Tuning the mean nearest-neighbour distance of ZrHfTaSe6 (single layer) by biaxial strain in its plane

We look for the biaxial strain in its plane at which the mean nearest-neighbour distance of ZrHfTaSe6 (single layer) reaches 2.6341 Å, within 0.0008 Å, using PET-MAD-S 1.6 in UPET. We can run at -0.75, 0, +0.75 and +1.5 % only.

Starting at 0 %, the calculation yields 2.6290 Å. So far the result is too low. Given that stretching a crystal usually moves its atoms apart, +1.5 % is the natural next step, and it gives 2.6393 Å. The linear estimate from the last two runs is about +0.74 %. At +0.75 %, the nearest setting available, the result is 2.6341 Å. Since this falls within the tolerance, no further run is needed.